**Searching among crystals of three elements for a wanted minimum direct gap**

Here we search 11 crystals of three elements for one with a minimum direct gap of 5.7 eV, with a tolerance of 0.1 eV. Each step is a PBE0@PBE calculation in GPAW 26.7.0 for a single candidate. Before these calculations, the crystal structures had been relaxed with a different method, PBEsol.

Each candidate's mean atomic mass is known in advance and appears in the table.

```
candidate,structure,mean atomic mass (u)
Si5GeN8,R-3m,23
Si2CO6,C2,18
SrMg2As2,P-3m1,57
Na2CdSe2,Ibam,63
SiSnS4,I-4,46
CdPbSe2,R-3m,119
SnSiO4,F-43m,35
Zn2CdS3,P3m1,57
AlInS3,R3c,48
ZnCdSe2,P-4m2,84
LiNbO3,Amm2,30
```

For crystals of three elements, earlier results suggest that a higher mean atomic mass usually goes with a smaller minimum direct gap. This helps us decide which candidate to try.

We start with LiNbO3. The calculation gives 5.9 eV. The result is above the target. Following the rule of thumb, we move to a higher mean atomic mass and choose SnSiO4 (35 u), which gives 5.7 eV. This lies within the tolerance, so the search ends with this crystal.